Which of 11 crystals of space group P3m1 that contain sulfur has a volume per atom of 25.444 Å³, within 0.300 Å³? We calculate the volume per atom for one candidate at a time with LDA in CP2K. The mean atomic mass is already known for each candidate:

| candidate | mean atomic mass (u) |
|---|---|
| TiSeS | 53 |
| Ti3Se4S2 | 58 |
| ZnCd3S4 | 66 |
| AlIn7Te2Se3S3 | 89 |
| Hg2PbTe2S | 149 |
| ZrSnSe3S | 80 |
| Cd3Se2S | 88 |
| CdPb2SeS2 | 112 |
| Al4TeSeS2 | 47 |
| Zn2CdHgSe2S2 | 83 |
| Bi5SbS6 | 113 |

In earlier results for crystals of space group P3m1 that contain sulfur, the mean atomic mass and the volume per atom mostly rise together. A higher mean atomic mass points to a larger volume per atom. This guides the search. First we calculate CdPb2SeS2. The volume per atom is 23.628 Å³. The result is below the target. Next is Bi5SbS6, whose mean atomic mass is higher, at 113 u. It gives 25.489 Å³. The search is complete. This is the crystal it was looking for.